A crystal with the wanted density among crystals of three elements

Which of 15 crystals of three elements has a density of 11.99 g/cm³, within 0.30 g/cm³? We calculate the density for one candidate at a time, with PBE in VASP.

Each candidate's mean atomic mass is known beforehand:

| candidate | mean atomic mass (u) |
|---|---|
| In3Cu5O4 (Pm) | 60.52 |
| Ta5NbSb2 (P-4m2) | 155.15 |
| Al2Au3Pd3 (R-3m) | 120.52 |
| LuCrO3 (R-3c) | 54.99 |
| Hf4ZnSi (I422) | 134.57 |
| Ta3NbS10 (P4mm) | 68.31 |
| Ta5C2N3 (R-3m) | 97.08 |
| CoCuAu (P3m1) | 106.48 |
| NiCu2Ag (P4/mmm) | 73.41 |
| CuAg3O2 (Ibam) | 69.86 |
| BaPd2P2 (P4/mmm) | 82.42 |
| TiSnN2 (R-3m) | 48.65 |
| HfNiPb5 (P4/mmm) | 181.88 |
| CoCu2Pt (Cmmm) | 95.28 |
| MnAg7As4 (P-42m) | 92.48 |

For crystals of three elements, earlier results link a higher mean atomic mass mostly to a higher density. The next candidate is chosen accordingly.

The first candidate is CuAg3O2, with a density of 7.68 g/cm³. The result is below the target, so the next candidate has a higher mean atomic mass. Al2Au3Pd3, at 120.52 u, gives 11.87 g/cm³. This crystal fits the target within tolerance, so the search stops here.